### Setting the reflectance at 589 nm of MgP4 (P2_1/c) by varying the share of P replaced by As

For MgP4 (P2_1/c), the share of P replaced by As giving a reflectance at 589 nm of 32.5 % (within 0.4 %) is determined by a series of r2SCAN (shifted to the G0W0@r2SCAN gap) runs in VASP 6.6.1. Calculations are available for 0, 12.5, 50, 75 and 100 % only.

The first calculation, at 12.5 %, results in 29.5 %. As the result is too low and its dependence on the setting is not yet known, 75 % is tried as a second point. It yields 34.4 %. A straight line through the last two runs reaches the target at about 51 %. The nearest available setting, 50 %, gives 32.4 %. This is within the tolerance, and the search is ended.